Calculations with GFN1-xTB in tblite are used to find at which strain along [010] under uniaxial stress the volume per atom of GeC (Cm) comes to 12.889 Å³, within 0.010 Å³. Runs could be performed at -1.2, 0, +1.2 and +2.4 % and at no other settings.

The search begins at +1.2 %, which gives 12.805 Å³.

Here the value was too low, and stretching a crystal usually gives it more volume. The next setting chosen on that basis was +2.4 %, giving 12.894 Å³. Since this is within the tolerance of the target value, the search was complete after two runs.